Finding the pressure that gives Ni2Ge (P6_3/mmc) the wanted density

At which pressure does the density of Ni2Ge (P6_3/mmc) reach 9.50 g/cm³, within 0.04 g/cm³? We answer this with LDA calculations in CP2K 2026.2. Only 0, 5, 10, 15 and 20 GPa are available as settings for the runs.

We begin with 20 GPa, which gives 10.28 g/cm³. So far the result is too high. We know that pressure raises the density, so the next run uses 10 GPa and gives 9.93 g/cm³.

From the last two runs, a linear estimate gives about -2.3 GPa. The nearest setting we can use is 0 GPa, and it gives 9.53 g/cm³. This lies within the tolerance, so the search stops here after three runs.